This search determines which of 13 crystals that contain caesium reaches a formation energy of −2.8189 eV/atom within 0.0600 eV/atom. The formation energy is obtained with SevenNet-l3i5 in SevenNet 0.13.0, for one candidate per run.

For each candidate, the mean nearest-neighbour distance from earlier calculations is as follows.

| candidate | structure | mean nearest-neighbour distance (Å) |
|---|---|---|
| CsPbIF2 | P4/mmm | 2.8835 |
| CsTiCl3 | cubic perovskite | 2.7526 |
| CsRbGeF6 | P3m1 | 2.1159 |
| CsKSn2Br6 | P4/mmm | 3.1647 |
| CsRbZrCl6 | F-43m | 2.7756 |
| Cs4PtIrF12 | P-3m1 | 2.2491 |
| CsLaSb2O7 | P4/mmm | 2.1536 |
| CsLuTi2O6 | Amm2 | 1.9963 |
| CsRbSnCl6 | F-43m | 2.7568 |
| Cs2AgF4 | I4/mmm | 2.4680 |
| Cs2LiScCl6 | R-3m | 2.7593 |
| Cs6IClO2 | P-6m2 | 3.0892 |
| CsRb3Pd2Bi2As2 | Amm2 | 3.0002 |

In earlier results for crystals that contain caesium, crystals with a larger mean nearest-neighbour distance mostly also had a higher formation energy, and this is used to direct the search. The first candidate is CsKSn2Br6. Its formation energy is −1.2821 eV/atom. The value is too high. Cs4PtIrF12, with its smaller mean nearest-neighbour distance of 2.2491 Å, is calculated next and yields −2.2344 eV/atom. Since the value exceeds the target, the search moves to a smaller mean nearest-neighbour distance. CsRbGeF6, at 2.1159 Å, gives −2.8004 eV/atom. This crystal meets the criterion, which concludes the search.